We want to find the biaxial strain in the (001) plane at which Si5GeN8 (Pm) has a volume per atom of 10.567 Å³, give or take 0.030 Å³. To find it, we run PBEsol in VASP. The set of possible runs is limited to -1.5, 0, +1.5 and +3 %.

The first run, at +3 %, gives 11.169 Å³. The value so far is too high. We know that stretching a crystal usually gives it more volume, so the next setting should lie on the side that corrects this. That points to 0 %, which gives 10.773 Å³.

A straight line through the last two results hits the target at roughly -1.6 %. The nearest setting to that is -1.5 %, which gives 10.568 Å³. That is within the tolerance, so the search ends here, after three runs.

To keep track, the table below lists every run so far in the order it was carried out.

```
strain (%)  volume per atom (Å³)
3                         11.169
0                         10.773
-1.5                      10.568
```